Goal: a uniaxial stress of -4.37 GPa for TiO2 (I4_1/amd), within 0.40 GPa, by choice of strain along [001] under uniaxial stress. The runs are done with Buckingham in LAMMPS. Only the settings -2.4, -1.2, +1.2 and +2.4 % are available for runs.

The search begins at +1.2 %, with a result of 1.96 GPa. The value so far is too high. Since more stretching needs more tensile stress, the next run uses -1.2 %. It gives -2.05 GPa.

From the last two runs, a linear estimate gives roughly -2.6 %. The nearest setting is -2.4 %, with a result of -4.19 GPa. With -4.19 GPa at -2.4 %, the target of -4.37 GPa is met after three runs.